Searching films that contain aluminium for a wanted ionisation energy

Among 9 films that contain aluminium, which one reaches an ionisation energy of 5.584 eV, to within 0.040 eV? Candidates are calculated one by one with r2SCAN+rVV10 in the unnamed code. These calculations start from structures relaxed earlier with PBEsol.

Below, the candidates are listed with their band gap, taken from earlier calculations.

| candidate | crystal structure | film | band gap (eV) |
|---|---|---|---|
| NaLiAl2Se4(100) | C222_1 | 9.1 Å | 1.39 |
| AlGaInSb2P(110) | C222_1 | 17.2 Å | 0.95 |
| Al3Ga2Sb5(100) | C2 | 9.7 Å | 0.56 |
| AlGa4SbAs4(010) | Cm | 8.1 Å | 1.16 |
| AlInAsP(11-20) | R3m | 8.1 Å | 1.57 |
| AlIn2Cu3O6(100) | C2/m | 15.2 Å | 0.67 |
| AlIn4As2P3(11-20) | R3m | 4.2 Å | 2.02 |
| AlInCu2O4(10-10) | P-3m1 | 13.3 Å | 0.61 |
| Al2GaSb3(11-20) | P3m1 | 4.3 Å | 1.52 |

Among films that contain aluminium, the band gap and the ionisation energy have mostly risen together in earlier results: where the band gap is larger, the ionisation energy is usually higher. The search uses this as a guide.

The calculation for Al3Ga2Sb5(100), the first candidate, gives 4.715 eV.

That is too low, so the next candidate should have a larger band gap: AlIn4As2P3(11-20), with 2.02 eV. It gives 5.611 eV.

So this is the crystal that fits the target of 5.584 eV. The search ends after two runs.